# Finding the biaxial strain in the (001) plane that gives InAlSb2 (P-4m2) the wanted density

We searched for the biaxial strain in the (001) plane that brings the density of InAlSb2 (P-4m2) to 5.05 g/cm³ within 0.01 g/cm³, calculating each setting with PET-MAD-S 1.6 in UPET. Calculations are available only at -2.25, -1.5, -0.75 and 0 %, so the answer is limited to these settings.

We started at -0.75 %, which gives 5.01 g/cm³.

The value so far is too low, and since stretching a crystal usually lowers its density, the next run moved to -1.5 %, which gave 5.05 g/cm³. The target, 5.05 g/cm³, is thus reached within the tolerance after two runs, and the search ends.